This part looks for the strain along [001] under uniaxial stress that gives WMo3 (P2/m) a volume per atom of 15.992 Å³, within 0.007 Å³. All runs use PET-OMat-S in UPET. Calculations are only available at the following settings: -0.75, 0, +0.75 and +1.5 %.

The starting point is 0 %, with a result of 15.888 Å³. With the value too low at this point, the physics helps: stretching a crystal usually gives it more volume. Following that, the next setting is +0.75 %, which gave 15.938 Å³. Following a straight line through the last two runs, the target falls at about +1.56 %. So the next run is at +1.5 %, the nearest available setting, giving 15.988 Å³. The run at +1.5 % gives 15.988 Å³, which meets the target. The search took three runs.